# The volume per atom of Sc2Se3 (Pnma) as a function of biaxial strain in the (001) plane, and where it meets the target

The aim here is a volume per atom of 21.53 Å³ for Sc2Se3 (Pnma), accurate to 0.04 Å³, and the setting to vary is the biaxial strain in the (001) plane. All runs use SevenNet-0 in SevenNet. We should keep in mind that runs can only be made at the following settings: 0, +1.5, +3 and +4.5 %.

The first calculation is done at 0 %. It gives 21.43 Å³. The value so far is too low. Since stretching a crystal usually gives it more volume, the next setting should lie on the side this indicates, and so we take +1.5 %, which gives 21.62 Å³. No setting delivers a result within the tolerance. The target of 21.53 Å³ is bracketed by the adjacent settings 0 % and +1.5 %, but neither one is close enough. We therefore report +1.5 %, with 21.62 Å³, as the nearest, and note that a linear estimate puts the target at about +0.8 %.